### Search over thickness of a film with (110) faces for a chosen surface energy of GaAs (zinc blende)

For GaAs (zinc blende) I look for the thickness of a film with (110) faces that brings the surface energy to 0.589 J/m², give or take 0.005 J/m², using PBE in GPAW. My calculations are restricted to 4.1, 8.2, 12.2 and 16.3 Å, so the answer has to come from those runs.

I start at 12.2 Å, which gives 0.602 J/m².

Too high. With a single run I cannot tell the direction, so I make a second run at 8.2 Å, which gives 0.590 J/m².

The result matches the target of 0.589 J/m² closely enough, so I end the search.